My question here is which of 14 crystals of three elements reaches a mean nearest-neighbour distance of 2.541 Å, with a tolerance of 0.030 Å. I answered it by calculating candidates one after another with PBE in CP2K 2026.2. The table below gives the mean atomic mass of every candidate, which was known before the search began.

```
candidate	mean atomic mass (u)
Al2Cu3Pt3 (R-3m)	103.73
V2Pb2O7 (Fd-3m)	57.12
Y2AlN3 (P6_3mc)	41.14
Y5GaN6 (Cm)	49.86
Ir4SiGe3 (Cm)	126.86
NbRu2Mo (P4mm)	97.75
TaNb3P4 (Cm)	72.95
LaAlO3 (R-3c)	42.78
Al4Ni3Pt (P4/mmm)	59.89
HgPb2Se3 (Immm)	141.98
Zr2WGe6 (C222)	89.12
YScN2 (P4/mmm)	40.47
ZrSO (half-Heusler)	46.43
Sr2ZnP2 (Ibam)	60.51
```

In earlier results for crystals of three elements, the mean atomic mass and the mean nearest-neighbour distance have mostly risen together, a higher mean atomic mass going with a larger mean nearest-neighbour distance. I follow this trend in picking the next candidate. I began with Y2AlN3, for which the mean nearest-neighbour distance comes out as 2.084 Å. The result is below the target. Moving to a higher mean atomic mass, I took NbRu2Mo, at 97.75 u, which gives 2.604 Å. On a linear estimate, the target corresponds to a mean atomic mass of about 90.89 u. Among the candidates not yet tried, Zr2WGe6 is closest with 89.12 u. Its result is 2.707 Å. Against the tendency I had assumed, Zr2WGe6 moves the value away from the target. This shows that the mean atomic mass does not determine everything. The search continues. As the value is too high, I went on to TaNb3P4, whose mean atomic mass of 72.95 u is lower. The calculation gives 2.544 Å. With this, I have found the crystal sought. The search took four runs.